# ZrHfO4 (P-4m2): mean nearest-neighbour distance against strain along [001] under uniaxial stress

Exercise: at which strain along [001] under uniaxial stress does the mean nearest-neighbour distance of ZrHfO4 (P-4m2) reach 2.0607 Å, within 0.0005 Å? We answer this with PBEsol calculations in Quantum ESPRESSO 7.5. Consider only 0, +0.8, +1.6 and +2.4 %, since runs at any other setting are not possible here.

At 0 %, the calculation yields 2.0703 Å. At the outermost setting the value is too high. The remaining candidates all lie on one side, and the next is +1.6 %. This run gives 2.0636 Å. A straight line through the last two runs reaches the target at about +2.29 %. The nearest available setting is +2.4 %, which gives 2.0604 Å. Result: +2.4 %, with 2.0604 Å, which is within tolerance of the target 2.0607 Å.